### Which of the crystals that contain zinc has the wanted maximum zone-centre phonon frequency without LO shift

One of 14 crystals that contain zinc is to be found whose maximum zone-centre phonon frequency without LO shift is 186.9 cm⁻¹, to within 20.0 cm⁻¹. MACE-MPA-0 calculations in MACE treat one candidate at a time. From earlier calculations, the candidates have the following mean nearest-neighbour distances:

```
candidate,structure,mean nearest-neighbour distance (Å)
MgZn2Se3,P-3m1,2.690
ZnCdHgS3,P3m1,2.466
Zn2SiGeN4,Pc,1.866
ZnAlCo,half-Heusler,2.447
Zn4TeS3,P3m1,2.384
Zn4HgSe2S3,R3m,2.415
ZrZn2,cubic Laves,2.756
Mn3Zn2Cr3C2,P4mm,2.083
Zn7CuO8,Amm2,1.994
La2Zr3ZnO10,I-4m2,2.120
SrCaZn5Ni5,Cmm2,2.570
BaZnCd2O4,P4/mmm,2.302
ZnAlInO4,Imma,1.995
Li4ZnAg2Si,R3m,2.628
```

In earlier results for crystals that contain zinc, mean nearest-neighbour distances and maximum zone-centre phonon frequencies without LO shift mostly move in opposite directions. A larger mean nearest-neighbour distance thus suggests a lower maximum zone-centre phonon frequency without LO shift.

First candidate: Zn7CuO8, with 514.8 cm⁻¹. The value exceeds the target, so the choice moves to a larger mean nearest-neighbour distance. ZnAlCo (2.447 Å) gives 268.2 cm⁻¹. By a straight line through the last two points, the target lies near a mean nearest-neighbour distance of 2.596 Å. SrCaZn5Ni5, with 2.570 Å, comes closest and gives 241.8 cm⁻¹. Since the value is too high, the next candidate has a larger mean nearest-neighbour distance: Li4ZnAg2Si, with 2.628 Å. Result: 376.4 cm⁻¹. Here the rule of thumb fails: Li4ZnAg2Si moved the result away from the target. Mean nearest-neighbour distance is not the whole story. The search goes on. To lower the result, the next crystal has a larger mean nearest-neighbour distance: ZrZn2, 2.756 Å, giving 190.4 cm⁻¹. The search is over: this is the crystal sought. Total: five runs.